**The share of Si replaced by C needed for a given density of Si (diamond)**

To find the share of Si replaced by C at which Si (diamond) has a density of 3.52 g/cm³ within 0.06 g/cm³, runs at several settings are calculated with PBEsol in Quantum ESPRESSO 7.5. Calculations are available only at 0, 25, 62.5, 87.5 and 100 %.

The calculation at 62.5 %, the first in the series, gives 3.29 g/cm³. This is below the target. One run does not show which way to go, so a second run is made at 100 %. It gives 3.56 g/cm³.

Since the value is now within the tolerance, no further runs are needed. The search took two runs in all. By interpolation between the runs, the setting for exactly 3.52 g/cm³ is about 94.4 %.